# Finding the share of Si replaced by Pb that gives Si6GeSn (P-42m) the right lattice parameter a

The question is which share of Si replaced by Pb gives Si6GeSn (P-42m) a lattice parameter a of 5.7716 Å, within a tolerance of 0.0600 Å. Each step is a calculation with r2SCAN, carried out in the unnamed plane-wave code. Runs are available at 0, 16.7, 50, 83.3 and 100 % and at no other settings.

Starting at 100 %, the calculation returns 6.7225 Å.
The search began at the edge of the range, where the result turned out too high. That narrowed the options to settings on one side only, and the following run, with 50 %, gives 6.1688 Å.
Fitting a straight line to the last two points puts the target near 14 %. At 16.7 %, the nearest setting available, the result is 5.7804 Å.
That falls inside the tolerance, which brings the search to a close.